### Tuning the strain normal to the plane of CsW3Cl9 (P-3) through the biaxial strain in the (0001) plane

At which biaxial strain in the (0001) plane does the strain normal to the plane of CsW3Cl9 (P-3) come to 0.696 %, within 0.300 %? This is determined here by calculations with r2SCAN, carried out in VASP 6.6.1. Only the settings -1.6, -0.8, +0.8 and +1.6 % were available for the runs.

The first run, at +0.8 %, gives -0.571 %. At this point the result is too low. It is known that a crystal that is stretched in a plane usually gets thinner across it. This points the search toward -1.6 %, where the value is 4.522 %.

The target falls between the values obtained at -1.6 % and +0.8 %. A run at -0.8 %, which lies between them, gives 0.563 %. The result lies within the tolerance, and the search is complete after three runs. By interpolation between the results, a value of exactly 0.696 % corresponds to about -0.827 %.